For Si (P6_3/mmc), we want an electron affinity of 3.427 eV (within 0.060 eV) and ask which thickness of a hydrogen-capped film with (11-20) faces gives it. Calculations with PBE in GPAW with local orbitals were used to find out. Before these calculations, the crystal structures had been relaxed with PBEsol. The runs were limited to 3.8, 7.7, 11.5 and 15.3 Å, so no other settings were available to us.

We started at 7.7 Å and got 3.034 eV.

The value is below the target, but from a single run we do not know in which direction to move. A second run at 15.3 Å gives 3.441 eV.

We stopped here, since this result is within the tolerance. In total the search took two runs.